Maximum lasting d-shell moment among crystals of three elements

Question: which of 10 crystals of three elements has a maximum lasting d-shell moment of 2.565 μB, within 0.060 μB? The maximum lasting d-shell moment is calculated with PBEsol+DMFT in w2dynamics 1.1.5 on the bands of Quantum ESPRESSO 7.5, one candidate at a time. Before these calculations, the structures were relaxed with r2SCAN. The calculations assume a paramagnet at 600 K.

The table lists the maximum instantaneous d-shell moment of each candidate. The values come from earlier calculations.

```
candidate	structure	max. instantaneous moment of a d shell (μB)
Fe2PtSi	F-43m	2.7
ZrTi2O	Cmmm	1.6
Ti2GaC	R-3m	1.5
Ni2BC	P2_1/m	1.0
NbAlCo2	Heusler	1.7
BaPdSe3	P6_3/mmc	0.9
LiNbO3	R3c	1.4
Ta2PdO6	Cmmm	1.7
W2Mo3N5	P-6m2	1.7
Ga2Ni9Ge	P-3m1	1.0
```

Earlier data on crystals of three elements help here. Those with a larger maximum instantaneous d-shell moment tend to have a larger maximum lasting d-shell moment. So the maximum instantaneous d-shell moment points to the next candidate.

The search begins with Ta2PdO6, whose maximum lasting d-shell moment is 1.553 μB.

The last result is too low. So a crystal with a larger maximum instantaneous d-shell moment is next: Fe2PtSi, with 2.7 μB. It gives 2.549 μB.

This crystal matches the target 2.565 μB. The search stops after two runs.